Which of the crystals of space group Pmmn comes closest to a target Fermi velocity?

Problem: among 12 crystals of space group Pmmn, find one with a Fermi velocity within 0.3 ×10⁵ m/s of 9.6 ×10⁵ m/s. Method: PBEsol, in VASP 6.6.1, calculating one candidate after another.

From earlier calculations we already know the volume per atom of every candidate. These values are collected in the following table.

| candidate | volume per atom (Å³) |
|---|---|
| AgSn | 21.255 |
| ZrTi | 19.640 |
| CuIr | 13.046 |
| FeNi | 10.793 |
| AgPd | 15.527 |
| CuAu | 14.335 |
| CuRh | 12.648 |
| NiPd | 12.637 |
| PdSi | 13.915 |
| CuAg | 14.192 |
| NiCu | 10.818 |
| CoPd | 12.678 |

We can be guided by a trend seen before in crystals of space group Pmmn: those with a larger volume per atom mostly have a higher Fermi velocity.

For the first candidate, CuRh, we obtain a Fermi velocity of 2.4 ×10⁵ m/s.

The result is below the target. The next candidate should have a larger volume per atom, so we take AgSn (21.255 Å³) and obtain 9.5 ×10⁵ m/s.

This is the crystal we were looking for, so the search ends after two runs.